The task is to find, among 14 crystals of space group R-3, a crystal with a band gap of 4.777 eV, to within 0.200 eV. Each candidate is calculated separately with LDA (VWN) in FLEUR MaX-R8.1. The crystal structures were relaxed with PBEsol before these calculations. Below, the candidates are listed with their known mean atomic mass.

```
candidate,mean atomic mass (u)
MgTiB2O6,18.98
Al2O3,20.39
FeCo3S8,40.76
TiZnBr6,74.08
La2AlRuO6,50.19
Sn,118.71
In6TeO12,53.08
LiNbO3,29.57
MnCoO3,32.37
FeNi3S8,40.70
GeSn3O8,46.40
Ru3WO8,51.25
LiTaO3,47.18
ScGaO3,32.54
```

Within crystals of space group R-3, earlier results show that the band gap is mostly smaller when the mean atomic mass is higher. Candidates are chosen with this in mind. The first candidate is Al2O3. Its band gap comes out as 5.824 eV. We need a lower value and therefore a higher mean atomic mass. The next candidate, MnCoO3 (32.37 u), yields 0.000 eV. The value is too low. LiNbO3, with a lower mean atomic mass of 29.57 u, comes next and gives 3.929 eV. This search ends after three runs with no match for the target of 4.777 eV. By the search rule, the mean atomic mass of the wanted crystal should lie between 20.39 u and 29.57 u. No candidate left on the list has a mean atomic mass there. The best result so far was that of LiNbO3, at 3.929 eV.